## Share of S replaced by Se required for a target band gap in MnPtS4 (single layer)

A target band gap of 0.595 eV, with a tolerance of 0.020 eV, is set for MnPtS4 (single layer). The required share of S replaced by Se is located by calculations with PBE in Quantum ESPRESSO. Calculations can be carried out at 0, 25, 50, 75 and 100 % and at no other settings.

The first run, at 100 %, gives 0.281 eV. The first run was made at one end of the available settings, and its value was too low. Only settings on one side remain, so 75 % was run next. It gave 0.405 eV. A straight-line estimate through the last two points gives about 37 %. The nearest available setting is 25 %, and it yields 0.604 eV. The tolerance is met, and the search is concluded after three runs.